Screening of films that contain silicon with respect to minimum direct gap

A crystal with a minimum direct gap of 3.80 eV, within 0.10 eV, was searched for among 14 films that contain silicon. To this end, the minimum direct gap was computed with Quantum ESPRESSO 7.5, using PBEsol, for one candidate at a time. For each candidate, the mean nearest-neighbour distance obtained in earlier calculations is summarized in the table below.

```
candidate      crystal structure                     film  mean nearest-neighbour distance (Å)
NbSiC2(10-10)             P6_3mc                    5.5 Å                               1.9115
ZnSiN2(010)               Pna2_1                   15.6 Å                               1.7919
SnSiO4(010)               P2_1/c                    6.8 Å                               1.7807
ZrSi3O8(100)                Cmmm                    9.1 Å                               1.7717
Si6SnC(11-20)                R3m                    3.7 Å                               2.1218
MgSiN2(11-20)               R-3m                    5.7 Å                               1.8402
ZnSiO3(001)                 C2/m                    5.5 Å                               1.7704
CdSiN2(11-20)                R3m                    7.8 Å                               1.8194
Y2Si2O7(010)              P2_1/c                    5.4 Å                               1.7318
SiO2(010)                 Pna2_1                   10.6 Å                               1.5963
MgSiO3(001)                 C2/c                    7.4 Å                               1.6952
BaSiN2(001)                 Cmce                    3.8 Å                               1.8791
Si3SeO5(110)                   –  11 Å, Se at the surface                               1.6715
CsKSiF6(110)               F-43m                    9.1 Å                               1.9636
```

For films that contain silicon, earlier results indicate that the minimum direct gap is mostly smaller when the mean nearest-neighbour distance is larger. This relation was applied in selecting the candidates. Initially, MgSiN2(11-20) was calculated, and its minimum direct gap was found to be 2.19 eV. The result lay below the target. Accordingly, a candidate with a smaller mean nearest-neighbour distance was selected, namely MgSiO3(001) (1.6952 Å), which gave 3.28 eV. Fitting a straight line to the last two results pointed to a mean nearest-neighbour distance of about 1.6260 Å. Next was SiO2(010), with 1.5963 Å, the nearest available. Result: 3.78 eV. Agreement within the tolerance was thereby obtained, and the search among the crystals was ended after three runs.